## Finding the right formation energy among crystals that contain barium

Which of 13 crystals that contain barium has a formation energy of -2.728 eV/atom, within 0.090 eV/atom? We calculate the formation energy for one candidate at a time with MACE-MPA-0 in MACE 0.3.16. Earlier calculations give the volume per atom of each candidate, as listed below.

```
candidate              volume per atom (Å³)
BaCaZn2Ge2 (P-6m2)                    25.19
Ba3LiRu2O9 (P6_3/mmc)                 14.32
BaZrSe3 (P6_3/mmc)                    29.55
Ba3PN (Pm-3m)                         31.24
BaSrRu2O6 (Amm2)                      13.19
BaZrNbPbO6 (P4/nmm)                   14.64
ThBaTe4 (C2/m)                        36.06
BaSrAs (Imm2)                         36.25
Ba3Ni (Cmmm)                          50.09
BaTi3Pb2O9 (Cmmm)                     12.75
BaRu2P2 (I4/mmm)                      20.33
Ba2CdOsO6 (Fm-3m)                     15.20
BaSrZrRuO6 (Pmmm)                     14.10
```

The choice is guided by earlier results for crystals that contain barium: those whose volume per atom is larger mostly have a formation energy that is higher. The search opens with Ba3LiRu2O9, and its formation energy is -2.033 eV/atom. Too high, so a smaller volume per atom is called for. The next choice is BaTi3Pb2O9, at 12.75 Å³, and it yields -2.699 eV/atom. This is the crystal we were looking for, so the search stops here.